Problem: find one of 14 crystals that contain hafnium with a bulk modulus of 159.0 GPa, allowing 7.0 GPa. Calculations use PET-OMat-S in UPET 0.3.1, one candidate at a time. The table lists the formation energy of every candidate, taken from earlier calculations.

| candidate | formation energy (eV/atom) |
|---|---|
| ZrHf2WN4 (P2/m) | -1.35 |
| HfTa2N3 (P2/m) | -1.21 |
| HfZnPd6 (P4/mmm) | -0.62 |
| Hf4NbN5 (I4/mmm) | -1.65 |
| Hf8AlGe3 (P422) | -0.56 |
| HfTa2Mo3C6 (Pm) | -0.35 |
| HfTiN (Pmn2_1) | -1.29 |
| Zr2HfTaFe8 (P3m1) | -0.25 |
| HfNiRu2Si4 (Pm) | -0.44 |
| Zr2HfN3 (P6_3/mmc) | -1.77 |
| HfCuSn (P6_3/mmc) | -0.24 |
| ZrHfN2 (Fdd2) | -1.77 |
| Zr3Hf2Pb (P-6m2) | -0.03 |
| ZrHf5N8 (R-3m) | -1.70 |

For crystals that contain hafnium, earlier results indicate that the bulk modulus is mostly lower where the formation energy is higher. The choice of candidates follows this trend.

1. We begin with ZrHfN2 and obtain 236.9 GPa.
2. This result is too high. A crystal with a higher formation energy is tried next. That is HfTa2N3, with a formation energy of -1.21 eV/atom. It gives 283.0 GPa.
3. Contrary to the expected trend, HfTa2N3 lies further from the target. The formation energy alone does not decide the outcome, and we proceed. With the last result too high, Zr3Hf2Pb follows (formation energy -0.03 eV/atom, which is higher), and it gives 93.4 GPa.
4. A straight line through the last two results puts the target at a formation energy of about -0.44 eV/atom. Of the remaining candidates, HfNiRu2Si4 comes nearest (-0.44 eV/atom). It gives 160.0 GPa.

This crystal is the one sought, and the search ends.